Finding the pressure that gives Ta2S5 (Cmmm) a chosen lattice parameter a

To find the pressure at which Ta2S5 (Cmmm) has a lattice parameter a of 4.7940 Å within 0.0030 Å, runs at several settings are calculated with PBEsol in GPAW 26.7.0. Calculations are available only at 0, 1.5, 3 and 4.5 GPa.

The search begins at 3 GPa, which gives 4.8127 Å.
So far the value is too high. It is known that pressure usually shortens the lattice parameters, and this points to 4.5 GPa as the next setting. The calculation there gives 4.7924 Å.
The target is reached within the tolerance, and the search finishes here.